The question is: what pressure brings the minimum direct gap of MgZn2O3 (P3m1) to 1.85 eV, to within 0.01 eV? The calculations use r2SCAN in Quantum ESPRESSO. The structures used here are not relaxed with the same method. They were relaxed earlier with PBEsol. Only the following settings can be used in a run: 0, 4, 8, 12 and 16 GPa.

Run 1 is at 0 GPa and gives 1.78 eV. The result of the first run, made at the edge of the range of settings, was below the target. This leaves settings on one side only. Of these, 8 GPa is run next, with the result 1.89 eV. A linear estimate from the last two runs puts the target near 5.1 GPa. We use the closest available setting, 4 GPa. It gives 1.84 eV. No further runs are needed, because this value is within the tolerance. In total, the search took three runs.